Among 11 crystals that contain zinc, the one with an elastic constant C11 of 72.55 GPa, within 9.00 GPa, is sought. The elastic constant C11 is calculated with SevenNet-l3i5+D3(BJ) in SevenNet for one candidate at a time. The following table lists the formation energy of every candidate, as known from earlier calculations.

```
candidate           formation energy (eV/atom)
Zn2AlAgO4 (I-42m)                      -1.6297
Zn2PCl (P3m1)                          -0.4367
Zn4CdS5 (R3m)                          -0.8234
ScZn3GaO6 (R3m)                        -1.9396
Zn2GeSnO6 (R3)                         -1.5809
ZnAl2SnO6 (P-3m1)                      -2.1704
ZnO (P4_2/mnm)                         -1.4141
ZnCd3Te2Se2 (P3m1)                     -0.4520
Zn5TeSe2S2 (I-4m2)                     -0.6782
MgZn3CdO5 (R3m)                        -1.5797
MgZn5O6 (R3)                           -1.6615
```

Among crystals that contain zinc, earlier results show that the elastic constant C11 is mostly lower where the formation energy is higher. The candidates are chosen with this in mind.

As the first candidate, Zn4CdS5 is calculated, and its elastic constant C11 comes out as 111.34 GPa.

The last result exceeds the target. A candidate with a higher formation energy is therefore calculated: ZnCd3Te2Se2 (-0.4520 eV/atom), which yields 61.61 GPa.

A lower formation energy is sought in the next candidate because the last result lies below the target. This leads to Zn5TeSe2S2, with -0.6782 eV/atom, which gives 101.60 GPa.

The search was concluded without a match after three runs. Based on the results obtained and the rule used to guide the search, the sought crystal is expected to have a formation energy between -0.6782 eV/atom and -0.4520 eV/atom, but none of the untried candidates falls within this range. The closest result was obtained for ZnCd3Te2Se2, with 61.61 GPa.